For Al3In3Ni4 (P2/m), the strain along [100] under uniaxial stress is to be found at which the uniaxial stress equals 4.2 GPa within 0.5 GPa. To this end, a series of calculations is performed in MACE 0.3.16 with MACE-MPA-0. Runs were possible at -2.4, -1.2, +1.2 and +2.4 % only, and the discussion below is confined to these settings.

The first calculation, at -2.4 %, gives -5.6 GPa. At +1.2 %, the calculation gives 2.2 GPa. This setting was selected because the preceding value was too low and because more stretching needs more tensile stress. A straight line through the last two results reaches the target at about +2.1 %. The nearest available setting is +2.4 %, which gives 4.1 GPa. With this result, the target of 4.2 GPa is met within the tolerance, and the search concludes after three runs.